Screening of crystals of space group R3m for band gap

Which of 12 crystals of space group R3m has a band gap of 5.12 eV, within 0.10 eV? To answer this, the band gap is calculated for one candidate at a time with r2SCAN0 in VASP 6.6.1. Structural relaxation preceded the calculations and was carried out with PBEsol.

The mean atomic mass is already known for every candidate and is listed below.

| candidate | mean atomic mass (u) |
|---|---|
| TaCu3Te3Se | 104.17 |
| BaMgTi2O6 | 35.34 |
| VTl3SeS3 | 104.90 |
| CdHg4S5 | 107.51 |
| AgPO3 | 37.37 |
| SnPb4Te4Se | 153.69 |
| VTl3Se3S | 116.63 |
| Al2AsP | 39.96 |
| BaSrZr2O6 | 50.34 |
| BaCaTi2O6 | 36.91 |
| ZrSiC2 | 35.83 |
| BaSrTi2O6 | 41.67 |

Among crystals of space group R3m, a higher mean atomic mass has mostly gone with a smaller band gap in earlier results. The choice of candidate follows this. First in line is SnPb4Te4Se. Its calculated band gap is 1.35 eV. Since the result falls short of the target, the next candidate is BaSrTi2O6, with a lower mean atomic mass of 41.67 u. Its result is 4.63 eV. Too low a result leads to ZrSiC2, a candidate with a lower mean atomic mass (35.83 u). The calculation gives 2.56 eV. Against expectation from the mean atomic mass, the value for ZrSiC2 lies further from the target. Other factors evidently play a part, and the search continues. Because the last result is too low, BaMgTi2O6 is chosen next for its lower mean atomic mass, 35.34 u. It yields 5.09 eV. This crystal is therefore the one sought, and the search ends.